This memo records a search among 11 crystals of space group Aem2 for a density of 5.51 g/cm³ within 0.04 g/cm³, calculating one candidate at a time with PBEsol in VASP 6.6.1. The table below gives the mean atomic mass of every candidate, which is known beforehand.

```json
[
  {"candidate": "ZnCdSiTe4", "mean atomic mass (u)": 102.33},
  {"candidate": "CdAg2SnTe2Se2", "mean atomic mass (u)": 107.50},
  {"candidate": "Ga2CdSe4", "mean atomic mass (u)": 81.11},
  {"candidate": "In2CdSe4", "mean atomic mass (u)": 93.99},
  {"candidate": "AlInAg2Se4", "mean atomic mass (u)": 84.18},
  {"candidate": "AlGaInBiSb4", "mean atomic mass (u)": 113.44},
  {"candidate": "GaInHgS4", "mean atomic mass (u)": 73.34},
  {"candidate": "MgIn2SnAs4", "mean atomic mass (u)": 84.04},
  {"candidate": "MgSnSeC", "mean atomic mass (u)": 58.50},
  {"candidate": "LaMgScO4", "mean atomic mass (u)": 38.88},
  {"candidate": "LiGaTeS", "mean atomic mass (u)": 59.08}
]
```

Within crystals of space group Aem2, earlier results link a higher mean atomic mass to a higher density in most cases. The selection relies on this.

First run: MgIn2SnAs4, giving 5.00 g/cm³.

The last value is too low. Moving to a higher mean atomic mass, the next candidate is CdAg2SnTe2Se2, with 107.50 u. It gives 5.94 g/cm³.

From a straight line through the two latest results, the target corresponds to a mean atomic mass of about 96.77 u. The next candidate is In2CdSe4, at 93.99 u, with a result of 5.53 g/cm³.

This crystal is the one sought. The search is complete.